The aim is to find the pressure at which TiTaAl2 (Pmmm) has a lattice parameter c of 5.5814 Å to within 0.0030 Å. Each run is a PBEsol calculation in VASP. The accessible settings are limited to 0, 1.5, 3 and 6 GPa.

Starting from 0 GPa gives 5.6009 Å. Because pressure usually shortens the lattice parameters, a value that is too high points to 3 GPa as the next setting. That run gives 5.5671 Å. A straight line through the last two results puts the target near 1.7 GPa. We run the nearest available setting, 1.5 GPa, and get 5.5832 Å. With the result this close to 5.5814 Å, within the tolerance, no further runs are needed. The search took three runs.